The target is a minimum direct gap of 5.0 eV, within 0.2 eV, among 11 crystals that contain silicon. Each candidate's minimum direct gap is calculated in turn with HSEsol in VASP 6.6.1. Structure relaxation was done earlier, with PBE. For every candidate, the mean atomic mass is known in advance:

```
candidate,mean atomic mass (u)
SiGe2PbO8 (C2),42.38
SiO2 (P6_222),20.03
MoSi2 (P6_222),50.71
K2BaSi4 (Ima2),46.84
SiGe2Sn (P-4m2),73.01
SiGe (P-6m2),50.36
In2SiGeO7 (Cm),40.21
Si8GeSn (R3m),41.60
ZrSiO4 (Pmc2_1),30.55
SiGe (R3m),50.36
SnSiO4 (I-4),35.13
```

The choice of candidates rests on earlier results for crystals that contain silicon: those with a higher mean atomic mass mostly have a smaller minimum direct gap.

I started with SiO2. Its minimum direct gap comes out as 7.4 eV. Since the value is too high, the next choice is SnSiO4, whose mean atomic mass is higher at 35.13 u. The result is 5.1 eV. This is the crystal I was looking for, so the search ends here.